## Locating the share of O replaced by Cl at which Ta2O5 (Pmmn) reaches a target lattice parameter b

We want to find the share of O replaced by Cl at which Ta2O5 (Pmmn) has a lattice parameter b of 13.3685 Å, give or take 0.0500 Å. The runs use PET-OMat-S in UPET 0.3.1. The choice is limited to 0, 2.5, 5 and 10 %. Runs at other settings are not possible.

The search begins at 0 %, with a result of 13.1604 Å.

Since the first run, at the very edge of the range, fell short of the target, the search could only move one way. The run at 2.5 % followed and returned 13.3450 Å. That is close enough to the target of 13.3685 Å, and the search stops after two runs.